Which of 15 crystals that contain gallium has a formation energy of -0.7349 eV/atom, within 0.0300 eV/atom? The formation energy is calculated with PBE in Quantum ESPRESSO 7.5, one candidate at a time.

The mean nearest-neighbour distance of each candidate is known from earlier calculations and is listed below.

| candidate | structure | mean nearest-neighbour distance (Å) |
|---|---|---|
| GaIn5As6 | Pm | 2.615 |
| TiGaCoNi | P4mm | 2.540 |
| YGaN2 | P4/mmm | 2.330 |
| ScGaIn2N4 | P3m1 | 2.082 |
| Sc2GaSbTe5Se | Pm | 2.814 |
| GaAuAsP | R3m | 2.425 |
| Y2Sc2GaN5 | I4/mmm | 2.175 |
| AlGaSbP | Pmm2 | 2.491 |
| Ga3InSb4 | P-43m | 2.723 |
| GaIn7Sb7As | R3m | 2.803 |
| GaInSb2 | P4/mmm | 3.148 |
| Y2GaInN4 | I-4m2 | 2.192 |
| TaNbGaCo3 | P-6m2 | 2.496 |
| Ga4SbAsP2 | R3m | 2.437 |
| ScGaInN3 | I4mm | 2.134 |

In earlier results for crystals that contain gallium, the formation energy is mostly higher when the mean nearest-neighbour distance is larger. This relation is used to select the next candidate.

1. The first candidate is TiGaCoNi, with a calculated formation energy of -0.3971 eV/atom.
2. The value lies above the target, so Y2GaInN4, whose mean nearest-neighbour distance is smaller at 2.192 Å, is calculated next. It gives -0.7142 eV/atom.

This crystal therefore meets the criterion, and the search stops after two runs.